Searching crystals that contain scandium for a target formation energy

Which of 10 crystals that contain scandium has a formation energy of -2.4834 eV/atom, within 0.0400 eV/atom? The formation energy is determined for one candidate at a time with CP2K using LDA.

The mean nearest-neighbour distance of each candidate is known from earlier calculations and is listed in the following table.

| candidate | structure | mean nearest-neighbour distance (Å) |
|---|---|---|
| Sc2AlN3 | C2/m | 2.1152 |
| Sc3AlN4 | Pm-3m | 2.1766 |
| Sc2Te2Se | R3m | 2.7432 |
| Sc3AlN4 | C2/m | 2.1394 |
| ScAl2GaN4 | P-42m | 1.9210 |
| Y6ScInN8 | C2/m | 2.3462 |
| Sc2GeTe4 | R-3m | 2.7769 |
| YScInN3 | Pmmm | 2.2782 |
| Y2ScAg3O6 | C2/m | 2.0696 |
| Sc2SnPbO6 | R3 | 2.0722 |

The choice of candidates was guided by earlier results for crystals that contain scandium, in which a larger mean nearest-neighbour distance is mostly accompanied by a higher formation energy.

The first candidate is Sc3AlN4 (C2/m), whose formation energy comes out as -2.1451 eV/atom.

Too high a result leads next to Y2ScAg3O6, whose mean nearest-neighbour distance of 2.0696 Å is smaller, and the calculation gives -2.5044 eV/atom.

The crystal thus satisfies the requirement, and the search concluded after two runs.